## Matching a wanted effective hole mass among crystals of three elements

We have 11 crystals of three elements and want one with an effective hole mass of 0.984 mₑ, allowing 0.080 mₑ. Calculations with r2SCAN in GPAW are made for one candidate at a time.

Earlier calculations have already provided the minimum direct gap for all candidates. They are collected in the following table.

| candidate | structure | minimum direct gap (eV) |
|---|---|---|
| Ga2TeSe2 | P1 | 1.594 |
| SnSiO4 | I4_1md | 3.316 |
| HfSi3O8 | P3m1 | 5.083 |
| VBO4 | I-4 | 3.321 |
| BiSeI | Pnma | 1.893 |
| ScNbO4 | Cmmm | 2.689 |
| Si2GeO6 | C2/c | 4.621 |
| AlBAs2 | P-4m2 | 1.026 |
| YSc4N5 | I4/m | 1.028 |
| KNbSe3 | R3m | 0.835 |
| Mg4ZnO5 | C2/m | 4.818 |

A useful guide comes from earlier results for crystals of three elements. Those with a larger minimum direct gap mostly have a larger effective hole mass, so we pick candidates with this in mind.

The first candidate is KNbSe3, and its effective hole mass comes out as 0.517 mₑ.

Too low, then, and so the next candidate should have a larger minimum direct gap. We take Ga2TeSe2 (1.594 eV) and find 0.371 mₑ.

Contrary to the rule of thumb, Ga2TeSe2 took us further from the target. The minimum direct gap is evidently not the only factor, so we carry on. Since we are below the target, we choose a crystal with a larger minimum direct gap. ScNbO4, at 2.689 eV, gives 2.053 mₑ.

The last two results, joined by a straight line, reach the target at a minimum direct gap of roughly 1.993 eV. BiSeI, with 1.893 eV, is the nearest candidate left, and its result is 0.976 mₑ.

This crystal meets the requirement, which completes the search.